To determine at which share of In replaced by Sb the lattice parameter c of In2Te3 (C2/m) comes to 9.63 Å (within 0.03 Å), we performed a series of LDA calculations with SIESTA 5.4.2. Runs can be carried out only at 0, 50, 75 and 100 %, with no intermediate settings.

Starting at 75 %, we obtain 10.02 Å. This is too high, and since a single run does not show which direction to take, a second run was made at 100 %, giving 10.17 Å.

According to a linear estimate from the last two runs, the target is reached at about 10 %. At 0 %, the closest available setting, we find 9.63 Å. The value is within the tolerance, which ends the search.